Calculations with PET-OMat-S in UPET are used to find the biaxial strain in the (100) plane at which the mean nearest-neighbour distance of CaHfO3 (Pnma) comes to 2.1463 Å, within 0.0008 Å. Calculations can be run only at the settings 0, +0.5, +1 and +1.5 %, so the answer has to be taken from among these values.

Starting at +1 %, the calculation gives 2.1509 Å.

Here the value is too high, and stretching a crystal usually moves its atoms apart. This points to +0.5 % as the next setting, which yields 2.1462 Å.

This is within the tolerance of the target, so the search ends after two runs.